# Search over biaxial strain in the (001) plane for a set mean nearest-neighbour distance in TiCu4S4 (I-42m)

The target is a mean nearest-neighbour distance of 2.253 Å for TiCu4S4 (I-42m), with a tolerance of 0.001 Å. The setting varied is biaxial strain in the (001) plane. Each run is an LDA calculation in SIESTA. No setting other than -4.5, -3, -1.5 and 0 % is open for a run.

At -3 %, the first result is 2.257 Å.
The last result was too high. The choice of the next setting follows from the fact that stretching a crystal usually moves its atoms apart. That setting is -4.5 %. It yields 2.253 Å.
The search ends here, after two runs. The result is within the tolerance.